### Which of the crystals that contain silicon has the wanted band gap

Which of 11 crystals that contain silicon has a band gap of 0.9 eV, within 0.2 eV? The band gap is calculated for one candidate at a time with r2SCAN+D3(BJ)-ATM in the unnamed plane-wave code. The formation energy of each candidate is known from earlier calculations. The table lists it.

| candidate | formation energy (eV/atom) |
|---|---|
| Mg2SiGeP4 (I-4) | −0.462 |
| HfZn2SiO6 (R3) | −2.600 |
| ZrSiO4 (P-42_1m) | −3.141 |
| CdCu3SiSnO8 (R3m) | −1.402 |
| HfSiO4 (F-43m) | −3.217 |
| ZrTi2Ta2Si5 (R3m) | −0.371 |
| TiSiO4 (I-4m2) | −3.048 |
| SrSi2 (P6/mmm) | −0.385 |
| NbSi2Bi (P6_3mc) | 0.685 |
| ZnSiO3 (R3c) | −2.304 |
| SnSiO4 (F-43m) | −2.139 |

The candidates are crystals that contain silicon. In earlier results for such crystals, a higher formation energy mostly went with a smaller band gap. This rule guides the search.

The search starts with ZrTi2Ta2Si5. The result is 0.0 eV. This is below the target. A candidate with a lower formation energy is needed, and CdCu3SiSnO8 (−1.402 eV/atom) is chosen. It gives 1.0 eV. This is the crystal sought. The search took two runs.